Determination of the biaxial strain in the (001) plane at which FeNiPd2 (P4/mmm) reaches a target volume per atom

Objective: find the biaxial strain in the (001) plane at which the volume per atom of FeNiPd2 (P4/mmm) reaches 13.578 Å³ within 0.010 Å³. Each run is a MACE-MPA-0 calculation in MACE. Runs are available only at the following settings: -1, 0, +1 and +2 %.

The first run is made at 0 % and gives 13.662 Å³.

Because stretching a crystal usually gives it more volume, and the value obtained so far is too high, the search moves to -1 %. This run gives 13.579 Å³. The tolerance is met. No further runs are made.